**Adjusting the biaxial strain in the (001) plane to set the maximum zone-centre phonon frequency without LO shift of AlInSbAs (Pmm2)**

Using PBE in GPAW, we look for the biaxial strain in the (001) plane at which the maximum zone-centre phonon frequency without LO shift of AlInSbAs (Pmm2) equals 314.1 cm⁻¹ to within 0.5 cm⁻¹. For this question the available settings are -1, -0.5, 0, +0.5 and +1 %. Intermediate values cannot be run.

The search begins at 0 %, with a result of 316.9 cm⁻¹.

Too high so far. We need a second point to see the trend, and a run at +1 % gives 311.5 cm⁻¹.

Drawing a straight line through the last two results, we expect the target at about +0.52 %. The nearest setting we can use is +0.5 %, and it gives 314.2 cm⁻¹.

This meets the target of 314.1 cm⁻¹ within the tolerance, so no further runs are needed.